Finding the biaxial strain in the (010) plane that gives Ta4WMo3N8 (C2/m) a set volume per atom

The biaxial strain in the (010) plane is sought at which the volume per atom of Ta4WMo3N8 (C2/m) comes to 10.664 Å³ (tolerance 0.020 Å³). Method: PET-OMat-S in UPET. Runs can be made at 0, +0.75, +1.5 and +2.25 % only.

First, at 0 %, the result is 10.479 Å³. The current value is too low. As stretching a crystal usually gives it more volume, +0.75 % is the setting to try next. It gives 10.574 Å³. The last two runs, joined by a straight line, point to about +1.46 %. At +1.5 %, the closest available, the result is 10.675 Å³. The target of 10.664 Å³ is met within the tolerance, and the search stops here.